We wanted to find the biaxial strain in the (001) plane at which Li2GaRh (F-43m) had an in-plane stress of 1.828 GPa, give or take 0.200 GPa. For that we ran HSE06 in VASP 6.6.1. Only the settings -2.4, -1.2, +1.2 and +2.4 % are admissible for the calculations.

The first run, at +1.2 %, gave 0.601 GPa.

Since more stretching needs more tensile stress, and our value was too low, we went to +2.4 % next. It came out at 1.931 GPa.

That fell inside the tolerance, and we were done after two runs.

For exactly 1.828 GPa, interpolating between the runs gave a setting of about +2.31 %.